At which biaxial strain in its plane does the effective electron mass of Mo2Se3S (single layer) reach 0.536 mₑ, within 0.008 mₑ? Calculations with rSCAN in GPAW answer this. Each candidate setting must come from this list: -1.5, -0.75, 0, +0.75 and +1.5 %.

The first run, at 0 %, gives 0.500 mₑ.

The value falls short, but a single point gives no direction. A second run at +0.75 % yields 0.478 mₑ.

Drawing a straight line through the two latest points puts the target near -1.23 %. At -1.5 %, the nearest setting we can use, the value is 0.621 mₑ.

Since the runs at -1.5 % and 0 % bracket the target, the next one goes to -0.75 %, which yields 0.539 mₑ.

This result lies close enough to the target of 0.536 mₑ, and the search ends after four runs.

Interpolating between the runs, exactly 0.536 mₑ would fall at about -0.692 %.

Here are all the runs, in the order they were made.

| strain (%) | electron mass (mₑ) |
|---|---|
| 0 | 0.500 |
| 0.75 | 0.478 |
| -1.5 | 0.621 |
| -0.75 | 0.539 |